Which share of S replaced by As gives PtSeS (sheet) the wanted distance to the site's neighbours

Runs with PET-OMat-S in UPET were used to locate the share of S replaced by As at which the distance to the site's neighbours of PtSeS (sheet) equals 2.5053 Å to within 0.0001 Å. Runs are restricted to the following settings: 0, 8.33, 12.5 and 25 %.

Starting at 0 %, the result is 2.4136 Å.

The opening run was at the limit of the settings and gave too low a value. All other settings are therefore on the same side, and 8.33 % came next. It returned 2.5052 Å.

That result is within the tolerance of the target, which ends the search.